We look for the pressure that gives W3MoS8 (Imm2) a lattice parameter c of 5.3485 Å, within 0.0090 Å. Each run is an LDA calculation in SIESTA. Runs were possible at a fixed set of settings only. These were 0, 2, 4 and 8 GPa.

The first run is at 0 GPa. It gives 5.4187 Å.
The current value is too high. Here the physics helps, since pressure usually shortens the lattice parameters. The next setting is therefore 2 GPa. It gives 5.3929 Å.
Draw a straight line through the last two points. It reaches the target near 5.4 GPa. At 4 GPa, the nearest option, the result is 5.3682 Å.
The value moved toward the target but stopped short. The next run, at 8 GPa, gives 5.3232 Å.
So the search stops here. The results for 4 GPa and 8 GPa, which are neighbours, enclose 5.3485 Å. Still, neither is within the tolerance. The closer result belongs to 4 GPa: 5.3682 Å. A straight line between the two would meet the target at about 5.8 GPa.